# A search over films with (110) faces for a set surface energy

The task is to find, among 8 films with (110) faces, a crystal whose surface energy is 2.7 J/m². A deviation of 0.1 J/m² is allowed. The calculations use LDA in SIESTA 5.4.2, one crystal after another.

We already know the mean nearest-neighbour distance of every candidate from earlier calculations. The values are as follows.

```
candidate,crystal structure,film,mean nearest-neighbour distance (Å)
Al2PtRh(110),P4/mmm,11.0 Å,2.52
MgO(110),rock salt,8.9 Å,2.03
HgSe(110),zinc blende,17.4 Å,2.59
SnPb2TeSe2(110),I4/mmm,12.2 Å,2.91
HfTaC2(110),P4/mmm,4.5 Å,2.18
GeSnSe2(110),Cmc2_1,4.2 Å,2.64
MnPtSb(110),half-Heusler,6.6 Å,2.58
InSb(110),zinc blende,13.7 Å,2.80
```

To choose, we look at earlier results for films with (110) faces. There, a lower surface energy mostly goes with a larger mean nearest-neighbour distance.

The first candidate is GeSnSe2(110). Its surface energy comes out as 0.3 J/m². The value is below the target. The next candidate should have a smaller mean nearest-neighbour distance. We take MgO(110), whose mean nearest-neighbour distance is 2.03 Å. The result is 2.7 J/m². This is the crystal sought. We found it after two runs.